Out of 15 crystals that contain palladium, the goal is one with a density of 12.50 g/cm³, within 0.30 g/cm³. Candidates are calculated one after another with PET-OMat-S in UPET.

The mean atomic mass of each candidate, known in advance, is listed here.

```
candidate    structure  mean atomic mass (u)
Ti2AlPd2P          R3m                 61.09
FePd2Pt        Heusler                115.94
Lu2Pd2Pb        P4/mbm                154.00
EuPd2Ge2        P4/nmm                102.01
Pd2Pt2Si3Ge         Pm                 94.99
FeCo3Ni3Pd       P-4m2                 64.39
CsRbPdIBr5        Imm2                 94.58
Al3NiPd           P3m1                 49.21
NiPdTe2Se2        P2/m                 96.38
Co2Ni2Pd3Pt       Amm2                 93.70
Co3PdPt3            R3                124.07
HfPdSi2         Pmc2_1                 85.27
Pd2Ir2SiGe        P3m1                116.33
PdGe              Pnma                 89.53
CoPdSi2Ge2        R-3m                 61.13
```

Among crystals that contain palladium, a higher mean atomic mass has mostly gone together with a higher density in earlier results, and we can use that to pick candidates.

1. The calculation for Ti2AlPd2P, the first candidate, gives 5.90 g/cm³.
2. The result is below the target, so I moved to a crystal with a higher mean atomic mass, namely Pd2Ir2SiGe (116.33 u). That gives 12.60 g/cm³.

So this crystal is the one, found after two runs.